Searching crystals that contain cadmium for a wanted bulk modulus

Which of 14 crystals that contain cadmium has a bulk modulus of 55.71 GPa, within 3.00 GPa? The bulk modulus is calculated with LDA in VASP, one candidate at a time.

Earlier calculations give the formation energy of each candidate, listed in the table below.

| candidate | formation energy (eV/atom) |
|---|---|
| In2Cd (antifluorite) | 0.041 |
| Cd2TeSe (P3m1) | −0.427 |
| Zn2CdO3 (P3m1) | −1.503 |
| Mg2CdHg2S5 (I-4m2) | −0.835 |
| ZnCdTe2 (P-4m2) | −0.364 |
| ZnCdHgS3 (Imm2) | −0.587 |
| CdHgTeSe (P3m1) | −0.270 |
| Cd4TeSe2S (Pm) | −0.510 |
| Cd4Te3S (Pmm2) | −0.416 |
| CdPbTeSe (R3m) | −0.383 |
| Cd3HgTe2Se2 (Pmm2) | −0.363 |
| Mg2CdHg2Te5 (I-4m2) | −0.454 |
| CaCdSi2O6 (C2/c) | −2.910 |
| Cd2TeSe (P-4m2) | −0.434 |

For crystals that contain cadmium, the formation energy and the bulk modulus mostly move in opposite directions in earlier results, with a higher formation energy going with a lower bulk modulus. The choice below follows this. The search begins with Cd2TeSe (P-4m2), whose bulk modulus is 51.50 GPa. Too low. A lower formation energy is needed, so Cd4TeSe2S (−0.510 eV/atom) is next, giving 56.63 GPa. This crystal matches the target of 55.71 GPa within the tolerance, so it is the one we were looking for.